# A search of films with (001) faces for a prescribed electron affinity

Calculations with WC in SIESTA 5.4.2 are made, one candidate after another, to find which of 10 films with (001) faces reaches an electron affinity of 3.996 eV within 0.090 eV. Before these calculations, the structures were relaxed with a different method, PBEsol. The band gap of each candidate, known from earlier calculations, is listed in the table below.

| candidate | crystal structure | film | band gap (eV) |
|---|---|---|---|
| TiO2(001) | Pnma | 9.0 Å | 2.6 |
| HfGeO4(001) | P2/c | 9.9 Å | 2.5 |
| SiGe2Br(001) | – | 10 Å, H-capped, Br at the surface | 0.7 |
| SrWO4(001) | I4_1/a | 5.9 Å | 4.5 |
| PbS(001) | rock salt | 14.8 Å | 0.7 |
| CdSe2O5(001) | C2/c | 13.1 Å | 3.0 |
| LaScO3(001) | Pnma | 11.3 Å | 3.6 |
| Zr2N2O(001) | Pnma | 16.8 Å | 0.8 |
| BaLa2HfO6(001) | P2_1/c | 13.1 Å | 3.2 |
| SiGe2H(001) | – | 10 Å, H-capped, H at the surface | 0.9 |

Among films with (001) faces, a larger band gap has generally gone together with a smaller electron affinity in earlier results, and the search makes use of this. The search begins with CdSe2O5(001). Its electron affinity is calculated to be 3.563 eV. This is too low, so a crystal with a smaller band gap is taken next: HfGeO4(001), whose band gap is 2.5 eV. It gives 2.991 eV. The outcome for HfGeO4(001) departs from what the band gap would suggest, moving away from the target. With this in mind, the search is continued. As the result falls short of the target, the next candidate should have a smaller band gap. SiGe2H(001), with 0.9 eV, gives 3.569 eV. A smaller band gap is called for, as the last value was too low. For SiGe2Br(001), with a band gap of 0.7 eV, the calculation gives 4.438 eV. Being too high, this result points to a crystal with a larger band gap. The choice falls on Zr2N2O(001) (0.8 eV), which yields 3.993 eV. Since this result is within the tolerance, the crystal in question is the one looked for.